We look among 12 crystals that contain oxygen for one whose band gap equals 2.548 eV to within 0.100 eV. Each candidate in turn receives a PBE+D3(BJ) calculation in VASP. Previous calculations provide the mean nearest-neighbour distance of all candidates, and the following table summarizes them.

| candidate | mean nearest-neighbour distance (Å) |
|---|---|
| AuO2 (rutile) | 2.03 |
| GeSnO4 (C2) | 1.86 |
| Sc4CCl4O (P2/m) | 2.38 |
| MgSn2PbO4 (I4mm) | 2.10 |
| MgI2O6 (P3) | 1.87 |
| Nb2O5 (C2/c) | 1.86 |
| Al2SbAsO8 (P222) | 1.80 |
| CaZrI2O2 (P4mm) | 2.52 |
| AuO2 (I4_1/amd) | 2.02 |
| Sr3MgO4 (Pm-3m) | 2.50 |
| NaLiH8C6N6O8 (P1) | 1.21 |
| NaHg3O2 (Pmma) | 2.21 |

The choice of the next candidate follows a trend seen in earlier results for crystals that contain oxygen: a larger mean nearest-neighbour distance mostly comes with a smaller band gap.

A first calculation, for NaHg3O2, returns 0.000 eV. The value lies below the target. We therefore choose Al2SbAsO8, with a smaller mean nearest-neighbour distance of 1.80 Å, and obtain 2.499 eV. With this crystal the search reaches its goal. It takes two runs in all.